### Selecting among crystals of space group R-3m that contain fluorine by band gap

This search covered 11 crystals of space group R-3m that contain fluorine and sought a band gap of 6.5 eV, within 0.2 eV. Each candidate was calculated individually with r2SCAN using VASP 6.6.1. The formation energy of each candidate, known from earlier calculations, is listed below.

```
candidate   formation energy (eV/atom)
ScCuF4                          -3.083
NaInF2                          -2.372
CsBiF4                          -2.747
LiScF4                          -3.801
SrPbF4                          -3.457
CuSbF4                          -1.834
MnTl4SnF12                      -2.448
BaPbF4                          -3.396
CaPbF4                          -3.437
BaSiF6                          -3.842
CuBiF4                          -1.960
```

Candidates were chosen according to earlier findings for crystals of space group R-3m that contain fluorine, in which a higher formation energy mostly accompanied a smaller band gap.

First, 5.0 eV was obtained for CaPbF4. The value lay below the target, and the search moved to a lower formation energy. The candidate BaSiF6, with a formation energy of -3.842 eV/atom, gave 8.8 eV. A linear estimate based on the last two results gave a formation energy of about -3.597 eV/atom. The candidate SrPbF4, with -3.457 eV/atom, was closest and resulted in 5.0 eV. Drawing a straight line through the last two results gave an estimated formation energy of about -3.609 eV/atom. The closest remaining candidate was LiScF4, with -3.801 eV/atom, which gave 6.6 eV. This crystal was therefore identified as the one sought, and the search ended after four runs.